The goal is a crystal with a maximum zone-centre phonon frequency without LO shift of 86.37 cm⁻¹, within 20.00 cm⁻¹, from among 11 crystals that contain gallium. Each candidate is computed separately using MACE-MPA-0 in MACE 0.3.16.

For each candidate, the bulk modulus is already available from previous calculations.

| candidate | structure | bulk modulus (GPa) |
|---|---|---|
| Mn3GaFe3Si | R3m | 163 |
| GaIn4Sb5 | Imm2 | 42 |
| GaPb2 | I4/mmm | 41 |
| AlGaIn5N7 | R3m | 124 |
| ScGa3In4N8 | Pm | 120 |
| Al2Ga2SnO8 | C2/m | 153 |
| Sc2AlGaN4 | I-4 | 138 |
| GaIn3SbN3 | Pmm2 | 85 |
| Al2GaIn2P5 | Cm | 83 |
| Al2Ga3InN6 | Cm | 163 |
| Sr2GaSbO6 | P4/mmm | 138 |

Previous results for crystals that contain gallium relate the two properties. Those with a higher bulk modulus mostly have a higher maximum zone-centre phonon frequency without LO shift, and this directs the choice. The search starts with Al2Ga3InN6, which gives 730.24 cm⁻¹. A value above the target calls for a lower bulk modulus. The choice is GaPb2, whose bulk modulus is 41 GPa, and its result is 100.23 cm⁻¹. The result matches the target of 86.37 cm⁻¹ within the tolerance. This crystal is the one looked for.